Finding which of the 15 crystals that contain rhodium has a net spin moment per atom of 0.53 μB, within 0.04 μB, meant calculating the candidates one after the other, which I did with r2SCAN in the unnamed code. Before these calculations, the structures were relaxed with PBEsol. The following table gives the density of states near the Fermi level of all the candidates, as found in earlier calculations.

| candidate | DOS within 0.2 eV of the Fermi level (states/eV per atom) |
|---|---|
| MnRhB2P2 (Pm) | 0.21 |
| Co2RhW (P4/mmm) | 0.45 |
| Co2RhRu2 (R3m) | 1.09 |
| CoRh (C2/m) | 0.82 |
| LaSmPt2Rh2 (Imm2) | 0.93 |
| CoRhIr2 (C2/m) | 0.93 |
| LuCoRh (Imma) | 0.59 |
| Mn2CoRhGe2 (P-6m2) | 0.53 |
| Co2Rh (P-3m1) | 0.97 |
| CoPt2Rh (C2/m) | 0.92 |
| CoNi2Rh (C2/m) | 0.94 |
| Co3Rh2Ir (Cm) | 0.94 |
| CoPd2Rh (C2/m) | 0.94 |
| CoRh (R-3m) | 1.18 |
| Sr2RhO4 (I4/mmm) | 0.30 |

Earlier results for crystals that contain rhodium show that those with a higher density of states near the Fermi level mostly have a larger net spin moment per atom, and I used this to guide the choice.

The first candidate was CoRh (R-3m), with a net spin moment per atom of 1.18 μB. That is too high, so next I took a crystal with a lower density of states near the Fermi level: CoRh (C2/m), whose density of states near the Fermi level is 0.82 states/eV per atom. It gave 1.35 μB. The rule of thumb failed for CoRh (C2/m), whose result lay further from the target, so the density of states near the Fermi level alone does not settle it. The search continued from that point. To bring the value down, the next candidate needed a lower density of states near the Fermi level, so I took Sr2RhO4 (0.30 states/eV per atom), which gave 0.15 μB. On a straight line through the previous two points the target falls at a density of states near the Fermi level of about 0.46 states/eV per atom. Taking the nearest candidate left, Co2RhW (0.45 states/eV per atom), gave 0.25 μB. Since the result was below the target, I moved to LuCoRh, with a higher density of states near the Fermi level of 0.59 states/eV per atom, and got 0.54 μB. That makes this crystal the one being looked for, and the search stops here.